# Setting the mean nearest-neighbour distance of YScGaN3 (P3m1) by biaxial strain in the (0001) plane

We need the biaxial strain in the (0001) plane that brings the mean nearest-neighbour distance of YScGaN3 (P3m1) to 2.228 Å, within 0.002 Å. Runs are made with PBE in VASP 6.6.1. Results can be obtained only for -3, -2, -1 and 0 %.

Start at 0 %. Result: 2.265 Å. Current result: too high. From physics, stretching a crystal usually moves its atoms apart. So the search moves to -1 %. Result: 2.252 Å. A linear estimate puts the target near -2.8 %. The run at -3 %, the nearest available, gives 2.227 Å. The target was 2.228 Å. This result is within the tolerance, so the search stops.